### Search over share of Se replaced by S for a specified maximum atomic spin moment of MnIn2AgSe4 (I-42m)

For MnIn2AgSe4 (I-42m), the share of Se replaced by S is sought at which the maximum atomic spin moment equals 3.893 μB to within 0.003 μB. The maximum atomic spin moment is calculated with PBEsol using VASP 6.6.1. Only the settings 0, 25, 50, 75 and 100 % were available for the calculations.

At 50 %, the result was 3.887 μB. As the value is too low and the direction is not yet known, a second point was calculated at 75 %. The result was 3.849 μB.

That step increased the distance to the target. The search was therefore continued on the other side, at 0 %, giving 3.914 μB. According to a linear estimate based on the last two runs, the target lies at about 24 %. The nearest possible setting is 25 %, and it gave 3.895 μB. The target is thus met within the tolerance, and the search concludes.